Screening crystals of four elements by effective electron mass

Among 11 crystals of four elements, one with an effective electron mass of 0.191 mₑ is sought. The tolerance is 0.030 mₑ. Candidates are calculated one after the other with PBE in SIESTA. The table below shows the band gap for each candidate. These values come from earlier calculations.

```
candidate,structure,band gap (eV)
BaSrHf2O6,P4/mmm,3.58
YAlIn2O6,R3,2.05
Y2TaNbO8,C2,3.58
AlGa2In3N6,Cm,0.62
ZnCd4SeS4,Cm,1.01
SiGe2SnO8,P2,1.36
ZrSi2SnO8,I-4m2,2.33
BaCaZr2O6,I-42m,3.60
Hf2SiGeO8,Cmmm,1.29
BaCaTi2O6,Amm2,2.23
ScPb2BiO6,Imm2,0.95
```

Among crystals of four elements, a larger band gap mostly goes with a larger effective electron mass. Earlier results show this. The choice of candidate follows from it. First candidate: ZnCd4SeS4. The calculation gives 0.115 mₑ. The result is below the target. So a crystal with a larger band gap comes next: SiGe2SnO8, at 1.36 eV. It yields 0.197 mₑ. This crystal is the one sought. The search ends.